The target is a transverse strain of -0.5 % for CaF2 (fluorite), with a tolerance of 0.1 %. The setting varied is strain along [110] under uniaxial stress. Each run is a PBE calculation in SIESTA 5.4.2. The choice of setting is limited to -1.5, -0.75, +0.75 and +1.5 %.

The first calculation is done at -0.75 %. It gives 0.2 %. A value that is too high calls for a change of setting. It is known that a crystal that is stretched in one direction usually shrinks across it. This points to +0.75 %. With +0.75 %, the value is -0.2 %. By a straight line through the last two results, the target lies at about +1.87 %. +1.5 % is the nearest setting that can be used. It gives -0.5 %. This is within the tolerance of the target. The search ends.

The complete set of runs is tabulated here in sequence.

| strain (%) | transverse strain (%) |
|---|---|
| -0.75 | 0.2 |
| 0.75 | -0.2 |
| 1.5 | -0.5 |